### Which share of Cd replaced by Zn gives CdTe (zinc blende) the Debye temperature I wanted

Here the goal is a Debye temperature of 201.2 K for CdTe (zinc blende), to within 3.0 K, by adjusting the share of Cd replaced by Zn. I did the calculations with PBEsol in VASP 6.6.1. Runs are only possible at 0, 25, 50, 75 and 100 %, so I'll stick to those.

My first run was at 50 %, which gives 186.9 K. That falls short of the target. With only one run the direction is unknown, so I checked 0 %, which gives 159.2 K. From a linear estimate on the last two runs, the target should be at about 76 %. I went with 75 %, the nearest option, and it gives 202.6 K. Since this is within the tolerance, I ended the search here.

The table below lists all of these runs in the order I ran them.

```
share replaced (%)  elastic Debye temperature (K)
50                                          186.9
0                                           159.2
75                                          202.6
```